For Co7SiGe (P3m1), runs with PBE in VASP 6.6.1 search for the pressure that brings the mean nearest-neighbour distance to 2.340 Å, within 0.002 Å. Runs are possible only at 0, 3, 6 and 9 GPa.

At 0 GPa, the first run gives 2.370 Å. It is known that pressure usually brings the atoms closer together. With the current value too high, that points to 6 GPa, and the run there gives 2.349 Å. Drawing a straight line through the last two points puts the target near 8.6 GPa, so 9 GPa comes next and gives 2.340 Å. The target of 2.340 Å is met within the tolerance, and the search is complete after three runs.

Run log, in chronological order:

```
pressure (GPa)  mean nearest-neighbour distance (Å)
0                                             2.370
6                                             2.349
9                                             2.340
```